Using VASP with AM05, we change the biaxial strain in the (0001) plane for NaInO2 (R-3m) until its minimum direct gap lies within 0.010 eV of 2.095 eV. Calculations are limited to the settings 0, +1.2, +2.4 and +3.6 %.

The first run, at 0 %, gives 2.129 eV. The first run used an end setting of the range and its result was too high, so only settings on one side remain. The next is +1.2 %, which gives 2.064 eV. The search ends without a match. 0 % and +1.2 % are adjacent settings whose results bracket 2.095 eV, but neither is within the tolerance. Closest: +1.2 %, giving 2.064 eV. A straight line between the two reaches the target near +0.6 %.